To find out which biaxial strain in the (001) plane brought the in-plane stress of Cu3Sn (Pmmn) to 1.137 GPa (within 0.200 GPa), I did a series of calculations in UPET 0.3.1 with PET-OMAD-S. Runs were possible at -1.5, -0.75, +0.75 and +1.5 % and at no other settings.

My first run was at −1.5 %. It gave −2.427 GPa. With the result too low, I used the fact that more stretching needs more tensile stress to pick the side of the next step. +0.75 % gave 1.128 GPa. Since that was close enough to 1.137 GPa, no further runs were needed.